Which of 11 crystals of space group Cmmm reaches a mean nearest-neighbour distance of 2.6923 Å, within 0.0300 Å? Candidates are calculated one after another with PBEsol in VASP 6.6.1.

Known mean atomic mass for all candidates is listed below.

\begin{tabular}{lr}
\hline
candidate & mean atomic mass (u) \\
\hline
Bi2O5 & 71.1 \\
ZrTiNi4Si4 & 48.6 \\
Ca3MgO4 & 26.1 \\
LaCo3Ni2 & 72.2 \\
Hf2NbN3 & 82.0 \\
NbNF & 42.0 \\
MgSn2PbTe4 & 122.4 \\
Ta2VW3 & 160.7 \\
Li3TaNb2O9 & 35.4 \\
CaAg2Pt3 & 140.2 \\
MnFeCo & 56.6 \\
\hline
\end{tabular}

Among crystals of space group Cmmm, a higher mean atomic mass has mostly gone with a larger mean nearest-neighbour distance in earlier results. The search uses this to choose candidates. First run: Ca3MgO4, giving 2.2945 Å. To raise the value, Hf2NbN3 (mean atomic mass 82.0 u, so higher) is tried: 2.2032 Å. For Hf2NbN3, the result departs from the target despite its mean atomic mass. The search goes on. To raise the value, CaAg2Pt3 (mean atomic mass 140.2 u, so higher) is tried: 2.7214 Å. CaAg2Pt3 meets the target with 2.7214 Å, after three runs.